A target formation energy among crystals that contain hafnium

Among 13 crystals that contain hafnium, I searched for one whose formation energy is -0.82 eV/atom to within 0.10 eV/atom. Each candidate was calculated separately with PBEsol in Quantum ESPRESSO 7.5.

From earlier calculations I already have the mean nearest-neighbour distance for every candidate, as shown in the following table.

| candidate | structure | mean nearest-neighbour distance (Å) |
|---|---|---|
| ZrHfNb4N6 | C2/m | 2.1765 |
| HfO2 | P4_2/mnm | 2.0792 |
| Hf3Ti3Al2Pt | Amm2 | 2.7255 |
| Ca2ZrHfO6 | Fm-3m | 2.2085 |
| Zr2HfO6 | I4/mmm | 2.1873 |
| ZrHfO4 | Cmmm | 2.0863 |
| Hf3Si2 | P4/mbm | 2.6075 |
| HfAlTlBi2 | P-4m2 | 2.9885 |
| HfTi2C2N | P-3m1 | 2.1654 |
| ZrHfTi2O8 | Pmmm | 1.9944 |
| HfNb2WN2 | P4mm | 2.1827 |
| Hf2GeN4 | R3m | 1.9711 |
| HfZnAu2 | Heusler | 2.8087 |

For crystals that contain hafnium, earlier results show that a larger mean nearest-neighbour distance mostly goes with a higher formation energy, and I choose the next candidate on that basis.

Starting candidate: HfTi2C2N, result -1.27 eV/atom. The result is below the target. Next came Ca2ZrHfO6, with a larger mean nearest-neighbour distance of 2.2085 Å, which gave -3.27 eV/atom. Against the rule of thumb, Ca2ZrHfO6 moved away from the target. Since the mean nearest-neighbour distance does not decide everything, I carried on. Since the value falls short of the target, I took HfZnAu2, whose mean nearest-neighbour distance is larger at 2.8087 Å. The result was -0.47 eV/atom. From a straight line through the last two results, the target lies at a mean nearest-neighbour distance of about 2.7337 Å. The run for Hf3Ti3Al2Pt, the nearest remaining candidate at 2.7255 Å, gave -0.41 eV/atom. Contrary to the rule of thumb, Hf3Ti3Al2Pt lies further from the target. The mean nearest-neighbour distance is evidently not all that counts, and I went on with further candidates. To bring the value down, I picked Hf3Si2, with a smaller mean nearest-neighbour distance (2.6075 Å), and got -0.87 eV/atom. That matches the target of -0.82 eV/atom within the tolerance, so this is the crystal I was after.